The question was which of these 9 crystals of space group Cm that contain arsenic reaches a bulk modulus of 107.22 GPa, give or take 4.00 GPa. I worked through them one by one with PET-MAD-S 1.6 in UPET.

From earlier calculations, the formation energy of each candidate is already known:

| candidate | formation energy (eV/atom) |
|---|---|
| Ga6Sb3As2P | -0.307 |
| Nb6AsP5 | -1.052 |
| In6Sb3As2P | -0.275 |
| Al2GaAsN2 | -0.773 |
| Al6GaInAs2P6 | -0.623 |
| Ga2In4Sb3As3 | -0.274 |
| Al6Sb3As2P | -0.404 |
| Ga6SbAs3PN | -0.283 |
| Al3GaSb3As | -0.311 |

For crystals of space group Cm that contain arsenic, previous results suggest that a higher formation energy tends to mean a lower bulk modulus, and I picked candidates accordingly. I began with Nb6AsP5 and found a bulk modulus of 167.38 GPa. That was too high. I tried Al2GaAsN2 next, with a formation energy of -0.773 eV/atom, which is higher, and found 141.93 GPa. A straight line through the last two results puts the target at a formation energy of about -0.392 eV/atom. Of the crystals left, Al6Sb3As2P comes nearest (-0.404 eV/atom), and it gave 59.55 GPa. The last two points, on a straight line, suggest a formation energy of about -0.618 eV/atom. Among those left, Al6GaInAs2P6 is nearest with -0.623 eV/atom. It came out at 74.02 GPa. The search has come up empty. From what I have computed so far, and from the rule that steered the search, the formation energy of the crystal we are after ought to lie between -0.773 eV/atom and -0.623 eV/atom. None of the untried candidates has a value there. For Al6GaInAs2P6 I found 74.02 GPa, which is the closest result.